**Searching crystals of space group I4/mmm that contain indium for a given maximum zone-centre phonon frequency without LO shift**

Task: among 11 crystals of space group I4/mmm that contain indium, find one with a maximum zone-centre phonon frequency without LO shift of 173 cm⁻¹, within 20 cm⁻¹. The maximum zone-centre phonon frequency without LO shift is calculated one candidate at a time with PBEsol in VASP 6.6.1. For each candidate, earlier calculations have already given the volume per atom:

| candidate | volume per atom (Å³) |
|---|---|
| InNi2Cu | 12.8 |
| NaIn2 | 25.5 |
| AlIn4N5 | 11.8 |
| In3Sn | 25.9 |
| MgIn2 | 23.5 |
| InAu2 | 18.7 |
| InO | 18.2 |
| Ti2In | 18.1 |
| InNi3 | 12.5 |
| YSc2InN4 | 12.4 |
| Cr2In | 14.1 |

In earlier results on crystals of space group I4/mmm that contain indium, volumes per atom and maximum zone-centre phonon frequencies without LO shift mostly move in opposite directions: a larger volume per atom, a lower maximum zone-centre phonon frequency without LO shift. That guides the choice. A first run on InO returns a maximum zone-centre phonon frequency without LO shift of 514 cm⁻¹. Above target, so In3Sn is chosen for its larger volume per atom of 25.9 Å³. It yields 112 cm⁻¹. Joining the last two results by a straight line points to a volume per atom of roughly 24.7 Å³. NaIn2 lies nearest with 25.5 Å³ and yields 151 cm⁻¹. Below target, so MgIn2 is chosen for its smaller volume per atom of 23.5 Å³. It yields 184 cm⁻¹. With this result, the crystal sought is identified.